This search sought the biaxial strain in the (001) plane giving CoNi3Si8 (Pmmm) a maximum zone-centre phonon frequency without LO shift of 401.74 cm⁻¹, within 3.00 cm⁻¹. All runs used PBE with the unnamed plane-wave code. Runs were possible only at -2, -1, 0, +1 and +2 %.

At 0 %, the first run gave 413.45 cm⁻¹. Since the result was too high and the direction was not yet known, a run at −1 % was added. It returned 427.91 cm⁻¹. A straight line through the two latest runs gave about +0.8 % for the target, so the next run was at +1 %, the closest available. It gave 400.00 cm⁻¹. The tolerance was met at this point, and the search for 401.74 cm⁻¹ was complete.

For reference, each run is listed below in order of execution.

| strain (%) | max. phonon at Γ, no LO shift (cm⁻¹) |
|---|---|
| 0 | 413.45 |
| −1 | 427.91 |
| 1 | 400.00 |